How I picked one of the crystals with the cubic perovskite structure for its band gap

To find which of 13 crystals with the cubic perovskite structure reaches a band gap of 9.6 eV (within 0.3 eV), I ran HSE06 in the unnamed plane-wave code on one candidate after another.

Here are the candidates with their known mean atomic mass:

\begin{tabular}{lr}
\hline
candidate & mean atomic mass (u) \\
\hline
KBaI3 & 111 \\
RbCaF3 & 37 \\
CsCdF3 & 60 \\
KMgF3 & 24 \\
CsHgCl3 & 88 \\
CsPbI3 & 144 \\
PbTiO3 & 61 \\
CsSnBr3 & 98 \\
RbZnF3 & 42 \\
CsPbCl3 & 89 \\
KTaO3 & 54 \\
TlCdF3 & 75 \\
BaZrO3 & 55 \\
\hline
\end{tabular}

For crystals with the cubic perovskite structure, earlier results show that those with a higher mean atomic mass mostly have a smaller band gap, so I used that to guide the choice.

1. I started with RbCaF3, which gives 8.6 eV.
2. That is too low. The next candidate has a lower mean atomic mass. It is KMgF3, at 24 u, and it gives 9.6 eV.

This crystal is the one I was searching for.